In this example we search 8 elemental crystals for a Sommerfeld coefficient of 3.8 mJ/(K²·mol of atoms), allowing 0.7 mJ/(K²·mol of atoms), and we calculate the Sommerfeld coefficient of one candidate at a time with PBEsol+DMFT in w2dynamics 1.1.5 on the bands of Quantum ESPRESSO 7.5. The geometries entering these calculations come from a prior relaxation with PBEsol. The calculations assume a paramagnet at 600 K. From earlier calculations we already know the quasiparticle mass enhancement of each candidate, as listed in the following table.

\begin{tabular}{lrr}
\hline
candidate & structure & mass enhancement \\
\hline
Fe & fcc & 1.873 \\
Ti & hcp & 1.199 \\
Ni & R-3m & 2.244 \\
Fe & hcp & 1.528 \\
Pd & hcp & 1.294 \\
Mo & fcc & 1.125 \\
Mn & bcc & 2.243 \\
Ni & fcc & 2.230 \\
\hline
\end{tabular}

Since earlier results for elemental crystals mostly pair a larger quasiparticle mass enhancement with a larger Sommerfeld coefficient, we can use the quasiparticle mass enhancement to steer the search among these candidates.

The first candidate is Ni (R-3m), and the calculation gives a Sommerfeld coefficient of 23.5 mJ/(K²·mol of atoms).

Since the result is too high, Mo comes next. Its quasiparticle mass enhancement of 1.125 is smaller. The calculation gives 3.3 mJ/(K²·mol of atoms).

Since this is within the tolerance of the target, this crystal is the one we were looking for.